This entry determines the pressure at which the lattice parameter a of CoNiSi2 (Pmc2_1) reaches 3.10 Å, within 0.01 Å, using PBE calculations in VASP 6.6.1. Of all possible settings, only 0, 3, 6, 9 and 12 GPa are covered by calculations.

The search begins at 0 GPa, with a result of 3.13 Å. Given that pressure usually shortens the lattice parameters, and that the present result is too high, the search continues with 6 GPa. The value there is 3.07 Å. Drawing a straight line through the two latest results puts the target near 3.0 GPa. At 3 GPa, the nearest setting, the result is 3.10 Å. That result meets the target of 3.10 Å within the tolerance, so no further runs are needed.